## Solution: choosing among crystals that contain oxygen by band gap

The task is to find, among 11 crystals that contain oxygen, a crystal whose band gap is 3.3 eV to within 0.2 eV. The band gap is computed with MVS in VASP 6.6.1, one crystal after another. Each crystal structure was first relaxed with r2SCAN, and the calculations started from these geometries.

Below is the mean atomic mass of each candidate, known before the search starts.

\begin{tabular}{lrr}
\hline
candidate & structure & mean atomic mass (u) \\
\hline
Y2TaP3O & Immm & 67 \\
Sc6O & P-31m & 41 \\
Pb4Bi2O & I4/mmm & 180 \\
SiSn3O8 & P-4m2 & 43 \\
Y6O & P-31m & 78 \\
GeO2 & P3\_221 & 35 \\
ZnAlNO & Pmc2\_1 & 31 \\
Sr2HfTiO6 & I4/m & 50 \\
Si3SnO8 & P-4m2 & 28 \\
AlGaO3 & R3c & 29 \\
Al2O3 & Cmc2\_1 & 20 \\
\hline
\end{tabular}

Earlier results for crystals that contain oxygen show that those with a higher mean atomic mass mostly have a smaller band gap. We use this to decide which candidate to try next.

The first calculation, for AlGaO3, gives 5.2 eV. That is too high, so the next candidate has a higher mean atomic mass: Y2TaP3O, with 67 u. It gives 0.0 eV. A linear estimate from the last two points suggests a mean atomic mass near 43 u. The closest remaining candidate is SiSn3O8, at 43 u, which gives 3.3 eV. That makes it the crystal we set out to find.